Locating a wanted minimum direct gap among crystals of space group P2/m that contain oxygen

The task in this entry is to find, among 11 crystals of space group P2/m that contain oxygen, one whose minimum direct gap is 1.07 eV within 0.10 eV. Each candidate is calculated separately with PBEsol in CP2K. Before these calculations I relaxed the crystal structures with a different method, r2SCAN. The table below gives the known mean atomic mass of all candidates.

```
candidate  mean atomic mass (u)
Zr3SiO8                    35.8
HfSi3O8                    32.6
Y4S3O3                     50.0
Bi4S3O3                    98.0
Mg4HfSnO8                  37.3
SiGe3O8                    31.2
Si3SnO8                    27.6
Si3GeO8                    23.7
Cd4SiSnO8                  51.7
HfGe4SnO8                  51.1
Zr2HfTiO8                  44.7
```

Among crystals of space group P2/m that contain oxygen, a higher mean atomic mass has mostly gone with a smaller minimum direct gap in earlier results. I let this guide which candidate to try.

For Si3GeO8, the first candidate, the result is 3.92 eV.

To bring the value down I take Cd4SiSnO8, whose mean atomic mass of 51.7 u is higher. It yields 0.64 eV.

Drawing a straight line through the two latest results, I expect the target at a mean atomic mass of roughly 48.0 u. Among those left, Y4S3O3, at 50.0 u, is nearest, and I obtain 0.78 eV.

The value falls short of the target. Next comes Mg4HfSnO8, with a lower mean atomic mass of 37.3 u, and it gives 3.54 eV.

The value exceeds the target. Next comes Zr2HfTiO8, with a higher mean atomic mass of 44.7 u, and it gives 2.37 eV.

After five runs, I have not found a suitable crystal. The results and the search rule place the mean atomic mass of the wanted crystal between 44.7 u and 50.0 u, and no candidate left untried lies in that interval. The nearest value I obtained was 0.78 eV, for Y4S3O3.